**Which biaxial strain in the (100) plane gives the wanted density for Hf2Ti3CN4 (C2/m)**

The density of Hf2Ti3CN4 (C2/m) should come to 8.900 g/cm³, within 0.020 g/cm³. I searched for the biaxial strain in the (100) plane that does this, using LDA in VASP. We can only run it at 0, +1, +2 and +3 %.

At 0 %, the result was 9.303 g/cm³. So far the value is too high. Since stretching a crystal usually lowers its density, the next setting should be +1 %. It gives 9.165 g/cm³.

Drawing a straight line through the last two points gives about +2.9 %. The closest I could run was +3 %, which gave 8.892 g/cm³. This lies within the tolerance of the target. The search took three runs.